We want to find the thickness of a film with (10-10) faces at which ZnSe (wurtzite) has an ionisation energy of 6.369 eV, to within 0.006 eV. The calculations use HSE06@PBE in GPAW. The geometries come from an earlier relaxation with r2SCAN. Only the settings 3.5, 6.9, 10.4 and 13.8 Å can actually be computed here.

Starting at 10.4 Å, we obtain 6.330 eV. The value is too low, and one run alone does not show the direction, so we add a run at 13.8 Å. Result: 6.327 eV.

Wrong direction. Going to the other side, at 6.9 Å, we get 6.372 eV. This is within the tolerance, and no further runs are needed.

Putting it all together, the runs appear below in the sequence they were carried out.

| thickness (Å) | ionisation energy (eV) |
|---|---|
| 10.4 | 6.330 |
| 13.8 | 6.327 |
| 6.9 | 6.372 |